Target: a formation energy of -1.725 eV/atom, within 0.080 eV/atom, among 11 crystals of space group C2/m. Each candidate is calculated in turn with PBE in VASP 6.6.1. Below are the candidates with their mean nearest-neighbour distance, obtained in earlier calculations.

```
candidate	mean nearest-neighbour distance (Å)
Co2Pd	2.534
Ni3Pt	2.486
Fe3CoPt4	2.674
Ta3Mo4	2.755
HfTi3N4	2.123
BaSrAl8	2.838
Hf6TaSi7	2.641
V4Ag2O11	1.793
Sc4AlN5	2.190
FeCo3	2.478
Mg3Zn2O5	2.129
```

Guided by earlier results for crystals of space group C2/m, where a larger mean nearest-neighbour distance mostly came with a higher formation energy, the search picks candidates accordingly. The first candidate is Hf6TaSi7, and its formation energy comes out as -0.491 eV/atom. With the result too high, the search moves to Mg3Zn2O5, whose mean nearest-neighbour distance is 2.129 Å, a smaller value. It yields -2.158 eV/atom. The next choice follows a straight line through the last two results, which reaches the target at a mean nearest-neighbour distance near 2.262 Å. Nearest remaining is Sc4AlN5 (2.190 Å), with -1.708 eV/atom. Target of -1.725 eV/atom met. This crystal is the one the search was after.